### Dependence of the transverse strain of Nb3Au2 (I4/mmm) on strain along [001] under uniaxial stress

Calculations with r2SCAN in VASP are used to identify the strain along [001] under uniaxial stress that brings the transverse strain of Nb3Au2 (I4/mmm) to 0.50 %, within 0.10 %. Only the settings -3, -1.5, +1.5 and +3 % are accessible to calculation.

The search begins at −3 %, where the result is 1.03 %. The result so far is too high. The relation that a crystal that is stretched in one direction usually shrinks across it determines the side on which the search continues, and the calculation at −1.5 % yields 0.50 %. The value falls within the accepted tolerance, which brings the search to an end after two runs.